Finding the share of Sc replaced by Y at which Sc2AsTe (R-3m) reached a chosen lattice parameter c

Our goal was a lattice parameter c of 7.190 Å, within 0.020 Å, for Sc2AsTe (R-3m). The question was which share of Sc replaced by Y gave this, and we found out by calculation with PBEsol in the unnamed plane-wave code. We restricted ourselves to 0, 33.3, 50, 83.3 and 100 %, because no calculations could be carried out at any other setting.

We started at 0 % and got 6.989 Å. We had started at one end of the range, and the result there was already too low. Because no setting lay further out on that side, the search could only continue in the other direction. The next run used 33.3 % and returned 7.123 Å. A linear estimate from the last two runs put the target near 50 %. We used 50 %, the closest setting we could take, and obtained 7.182 Å. This met the target of 7.190 Å within the tolerance, so we stopped.